For Ba2SrSi6N2O12 (P3), the pressure was varied to bring the minimum direct gap to 5.84 eV, within 0.02 eV. Each run was an r2SCAN calculation in GPAW 26.7.0. For this question, the available settings were 0, 3, 6 and 12 GPa, and each run used one of these values.

I started at 0 GPa, which gave 5.60 eV. Since the first run had been at the end of the available settings and its value was too low, the remaining candidates all lay on one side. Running 3 GPa next gave 5.74 eV. A linear estimate based on the last two runs gave about 5.1 GPa. The run at the nearest available setting, 6 GPa, gave 5.84 eV. This met the target of 5.84 eV within the tolerance, so the search was complete.

The table below gives every run that was made, in the order in which it was done.

| pressure (GPa) | minimum direct gap (eV) |
|---|---|
| 0 | 5.60 |
| 3 | 5.74 |
| 6 | 5.84 |